Target: a band gap of 1.08 eV (tolerance 0.01 eV) for ZnTe (zinc blende), to be reached by adjusting the biaxial strain in the (001) plane. Method PBE, code Quantum ESPRESSO. The available settings are -0.75, 0, +0.75 and +1.5 %, and runs at any other setting are not possible.

A first calculation at +1.5 % yields 0.93 eV. The value from the first run, taken at a range limit, is under the target. The search continues on the one open side with +0.75 %, which gives 0.99 eV. The direction was right, but the step was too short. Continuing to 0 % gives 1.06 eV. The change was in the right direction but too small. A run further on, at -0.75 %, yields 1.08 eV. This meets the target: -0.75 % gives 1.08 eV.